Among 15 films that contain zirconium, one is sought whose density of states near the Fermi level equals 1.107 states/eV per atom within 0.060 states/eV per atom. Each candidate is calculated in turn with PBEsol in GPAW. Earlier calculations give the mean nearest-neighbour distance of each candidate, as listed in the following table.

```
candidate        crystal structure                     film  mean nearest-neighbour distance (Å)
ZrNb3C2(100)                     –  11 Å, Zr at the surface                               2.1564
Zr3MoC4(010)                  C2/m                    8.1 Å                               2.1416
ZrVC2(110)                  P4/mmm                    4.4 Å                               2.0617
LiZr(100)                   P4/nmm                    9.0 Å                               2.9292
ZrTi3(0001)               P6_3/mmc                    4.7 Å                               2.6643
ZrTa2C3(110)                     –   9 Å, Zr at the surface                               2.1843
ZrTi2CN2(110)                 I4mm                    4.4 Å                               2.0794
LiZrSiAs(100)               P4/nmm                    5.4 Å                               2.5676
SrZrPI(11-20)                  R3m                    4.0 Å                               2.7085
ZrHfC2(010)                   Pmmn                    4.6 Å                               2.1981
Mg2Zr9Cd(111)                    –   8 Å, Mg at the surface                               3.0306
ZrNi(001)                     Cmcm                   10.0 Å                               2.5570
Zr2Ir(101)                  I4/mcm                    6.4 Å                               2.6528
Zr3Hf3Al2(0001)                  –  10 Å, Hf at the surface                               2.9686
ZrHfSe4(11-20)                R-3m                    5.0 Å                               2.6168
```

In earlier results for films that contain zirconium, those with a larger mean nearest-neighbour distance mostly had a higher density of states near the Fermi level. The search relies on this trend when choosing candidates.

1. The calculation for ZrVC2(110), the first candidate, gives 0.628 states/eV per atom.
2. This is too low, so the next candidate should have a larger mean nearest-neighbour distance: ZrNi(001), with 2.5570 Å. It gives 0.855 states/eV per atom.
3. Since the result is below the target, a crystal with a larger mean nearest-neighbour distance is chosen next. This is SrZrPI(11-20), whose mean nearest-neighbour distance is 2.7085 Å, and its result is 1.075 states/eV per atom.

This is close enough to the target of 1.107 states/eV per atom, and the search among the crystals ends here.